The question here is which of the 8 crystals of space group P-6 comes to a bulk modulus of 264.7 GPa, to within 4.0 GPa. Calculations are done one candidate at a time, with SevenNet-0 in SevenNet. The candidates and their volumes per atom, as obtained in earlier calculations, are as follows:

```json
[
  {"candidate": "Ti6GaBSb", "volume per atom (Å³)": 16.086},
  {"candidate": "HfTaVN3", "volume per atom (Å³)": 11.350},
  {"candidate": "Ta4NbVN6", "volume per atom (Å³)": 11.367},
  {"candidate": "Ti3Co3Si2Ge", "volume per atom (Å³)": 13.220},
  {"candidate": "Zr3Co3SiGe2", "volume per atom (Å³)": 15.432},
  {"candidate": "TiTaVN3", "volume per atom (Å³)": 10.765},
  {"candidate": "ZrTaVN3", "volume per atom (Å³)": 11.431},
  {"candidate": "Hf2Co12P7", "volume per atom (Å³)": 11.586}
]
```

Earlier results for crystals of space group P-6 show that those with a larger volume per atom mostly have a lower bulk modulus, and this guided the choice of candidates.

1. First candidate: Hf2Co12P7, 219.9 GPa.
2. Too low. Moving to a smaller volume per atom, the search takes TiTaVN3, at 10.765 Å³, which returns 262.7 GPa.

This crystal meets the target within the tolerance, and the search finished after two runs.